Exercise: at which biaxial strain in the (001) plane does the volume per atom of Cs2AgSbBr6 (Fm-3m) reach 36.5 Å³, within 0.1 Å³? Calculations with PET-OMat-S in UPET answer this. Only the settings -3, -2, -1 and 0 % can be used for runs.

A first run at 0 % yields 36.8 Å³.

So far the result is too high, and stretching a crystal usually gives it more volume. This points to -2 %, which gives 36.2 Å³.

A linear estimate gives about -1.0 %. The nearest setting that can be run is -1 %. It gives 36.5 Å³.

This matches 36.5 Å³ within the tolerance, which ends the search.